We look for the isotropic strain that gives Cu (fcc) a shortest interatomic distance of 2.610 Å, within 0.003 Å. Each run is a PBE calculation in the unnamed code. The available settings are -3, -2.5, -2, -1, -0.5, 0, +0.5, +1, +1.5, +2, +2.5 and +3 %. No other values can be used.

We start at +2 %. The result is 2.618 Å.

The current value is too high. Because stretching the lattice lengthens the bonds, the next setting is −1 %. This run gives 2.541 Å.

From the last two runs, a straight line points to about +1.69 %. We use +1.5 %, the nearest available setting. The result is 2.605 Å.

The target 2.610 Å lies between the results for +1.5 % and +2 %. These two settings are neighbours. Neither result is within the tolerance. The closest is +1.5 %, with 2.605 Å. A straight line between the two results reaches the target at about +1.69 %.